Tuning the mean nearest-neighbour distance of ScNiSb (half-Heusler) by biaxial strain in the (001) plane

The mean nearest-neighbour distance of ScNiSb (half-Heusler) is to be brought to 2.6465 Å, within 0.0010 Å, by choosing the biaxial strain in the (001) plane. The calculations use SIESTA with vdW-DF-cx. Calculations can be done at 0, +0.75, +1.5 and +2.25 % and at no other setting.

The first value, obtained at 0 %, is 2.6271 Å. It is known that stretching a crystal usually moves its atoms apart. With the current value too low, the search continues at +1.5 %, which yields 2.6461 Å. The result lies close enough to 2.6465 Å, so the search stops after two runs.